Finding the strain along [001] under uniaxial stress that gives HfPtGe (half-Heusler) a chosen minimum direct gap

The question here is at which strain along [001] under uniaxial stress the minimum direct gap of HfPtGe (half-Heusler) reaches 1.19 eV, to within 0.01 eV. We answer it with PBE calculations in FLEUR. Structures were not relaxed in these runs but taken from a prior relaxation with PBEsol. Any answer must be taken from the settings that can actually be run, which are 0, +0.8, +1.6 and +2.4 %.

We start at 0 %, which gives 1.34 eV. The first run used the setting at one end of the range, and its value came out too high. That leaves only the settings on one side, so +1.6 % is tried next. It gives 1.25 eV. From a straight line through the last two runs, the target should lie near +2.67 %. A run at +2.4 %, the nearest setting on offer, gives 1.19 eV. The result lies within the tolerance, which ends the search after three runs.